The target is a volume per atom of 12.756 Å³ for Al2CoIr (Heusler), within 0.010 Å³. To find the strain along [111] under uniaxial stress that gives it, runs with MACE-MPA-0 in MACE 0.3.16 were made. At present, runs can be set up at -1, 0, +1 and +2 % only.

With the first setting, 0 %, the value is 12.828 Å³. So far the value is too high. Since stretching a crystal usually gives it more volume, the next setting lies on the side that corrects this, and -1 % gives 12.762 Å³. With 12.762 Å³ at -1 %, the target of 12.756 Å³ is met after two runs.